The question was at which share of Si replaced by Ge the mean nearest-neighbour distance of ZrHfSi2O8 (I-4m2) would come to 1.762 Å, with a tolerance of 0.005 Å. Calculations with PBEsol in VASP 6.6.1 were used to answer it. The available settings were 0, 25, 50, 75 and 100 %, and no runs were made at other values.

We started at 75 %, which gave 1.784 Å. The value was above the target. Since a single run gave no direction, we tried 100 % next, which gave 1.811 Å. A straight line through the last two runs reached the target at about 55 %. The nearest available setting was 50 %, which gave 1.762 Å. The value fell within the tolerance around the target of 1.762 Å, which ended the search.